Calculations with PET-OMat-S in UPET 0.3.1 are used to determine the biaxial strain in the (010) plane at which ZrHf3 (Pmm2) has a density of 11.681 g/cm³, to within 0.040 g/cm³. Calculations are available only at the following settings: -2.4, -1.2, 0, +1.2 and +2.4 %.

A first calculation at 0 % gives a value of 11.490 g/cm³. The current value is too low, and the physics offers a clear guide here: stretching a crystal usually lowers its density. Following this, the search turns to −2.4 %, where the value is 11.874 g/cm³. Fitting a straight line to the last two results gives an estimate of about −1.2 %. The nearest available choice is −1.2 %, where the calculation returns 11.684 g/cm³. That result is close enough to the target, so no further runs are needed. In total the search took three runs.